Task: find the pressure that brings the band gap of GaP (zinc blende) to 1.439 eV (tolerance 0.007 eV). Method: LDA, program: GPAW. The calculations are restricted to the settings 0, 2, 4 and 8 GPa.

Starting at 0 GPa gives 1.454 eV.

The first run used a setting at one end of the range, and its value was too high. Only settings on one side remain, so the next run uses 4 GPa. It gives 1.383 eV.

Since the target falls between the values at 0 GPa and 4 GPa, the run at 2 GPa comes next. The result is 1.418 eV.

No setting meets the tolerance. The target 1.439 eV lies between the results for 0 GPa and 2 GPa, which are neighbours, but neither result is close enough. The closest is 0 GPa, with 1.454 eV. A straight line between the two results reaches the target at about 0.8 GPa.

All runs are summarised below, in the order of execution.

\begin{tabular}{lr}
\hline
pressure (GPa) & band gap (eV) \\
\hline
0 & 1.454 \\
4 & 1.383 \\
2 & 1.418 \\
\hline
\end{tabular}